The aim is to find which of 11 films that contain vanadium has a surface energy of 0.5 J/m², within 0.1 J/m². The surface energy is calculated for one candidate at a time with r2SCAN in the unnamed code. For each candidate, the mean nearest-neighbour distance was already available from earlier calculations:

| candidate | crystal structure | film | mean nearest-neighbour distance (Å) |
|---|---|---|---|
| TiV2C2(11-20) | R-3m | 5.9 Å | 1.9541 |
| ScNb2VB4(010) | Amm2 | 6.6 Å | 2.0345 |
| Ca2VN3(001) | C2/c | 5.7 Å | 1.9526 |
| V2Ru3Ge2(11-20) | R3m | 10.4 Å | 2.4591 |
| V5S4(101) | I4/m | 8.8 Å | 2.3114 |
| Sr2VO4(001) | I4/mmm | 6.3 Å | 2.1328 |
| V4Pd5(001) | I4/mmm | 7.4 Å | 2.5031 |
| VSbO4(100) | I-4m2 | 3.9 Å | 1.7941 |
| LuVO4(110) | I4_1/amd | 5.0 Å | 1.7870 |
| TiVC2(110) | P4/mmm | 4.2 Å | 2.0481 |
| VO2(110) | rutile | 9.6 Å | 1.8470 |

Among films that contain vanadium, a larger mean nearest-neighbour distance has mostly come with a higher surface energy in earlier results. The search used this to decide which candidate to try.

Starting with Sr2VO4(001), the calculated surface energy is 0.7 J/m². Because this is too high, we move to a smaller mean nearest-neighbour distance and calculate TiVC2(110), whose mean nearest-neighbour distance is 2.0481 Å. This gives 1.7 J/m². Contrary to the rule of thumb, the result for TiVC2(110) is further from the target. This means the mean nearest-neighbour distance is not all that counts, and another candidate is needed. Since the value is too high, the next candidate is VSbO4(100), with a smaller mean nearest-neighbour distance of 1.7941 Å. Its result is 0.0 J/m². A straight line through the last two results suggests a mean nearest-neighbour distance near 1.8688 Å. Of those remaining, VO2(110) (1.8470 Å) is closest, and it gives 0.6 J/m². This is within the tolerance, and the search ended after four runs with this crystal.